Calculations with PBE+D3(BJ) in GPAW are used to find the biaxial strain in the (0001) plane that brings the strain normal to the plane of Hf5Se4S6 (P3m1) to 0.448 %, within 0.080 %. Calculations are available only at the following settings: -2, -1, +1 and +2 %.

A first run is made at +1 %. It gives -0.408 %.

It is known that a crystal that is stretched in a plane usually gets thinner across it. As the value is too low, the search moves to -1 % and obtains 0.407 %.

The target of 0.448 % is thus met within the tolerance, and the search stops here.